### Pressure and the minimum direct gap of Na2Cd3Te4 (P-43m)

For Na2Cd3Te4 (P-43m), the pressure is varied until the minimum direct gap reaches 1.40 eV, within 0.01 eV. Each value comes from rSCAN in VASP 6.6.1. Settings available for runs: 0, 0.5, 1 and 1.5 GPa. Intermediate values are not covered.

We start at 0 GPa and obtain 1.31 eV. 0.5 GPa is tried next and gives 1.35 eV. It was the only direction left, because the first run used an extreme setting and its value was too low. A linear estimate from the last two points puts the target near 1.12 GPa. We run at 1 GPa, the closest setting, and get 1.40 eV. With this result inside the tolerance, the search is complete.